This search concerns ScAl (CsCl type): which biaxial strain in the (111) plane brings its Fermi velocity to 4.480 ×10⁵ m/s, within 0.004 ×10⁵ m/s? Each run is a calculation with PBEsol in VASP. Only the settings 0, +1.5, +3 and +4.5 % are available for runs.

At 0 %, the first calculation yields 4.530 ×10⁵ m/s. Since the first run was made at an extreme setting and returned a value that was too high, the search can continue in one direction only. The next run used +1.5 % and gave 4.502 ×10⁵ m/s. The last two runs, joined by a straight line, point to about +2.7 %. At +3 %, the nearest setting available, the result is 4.479 ×10⁵ m/s. The result lies within the tolerance of the target value, so the search is complete after three runs.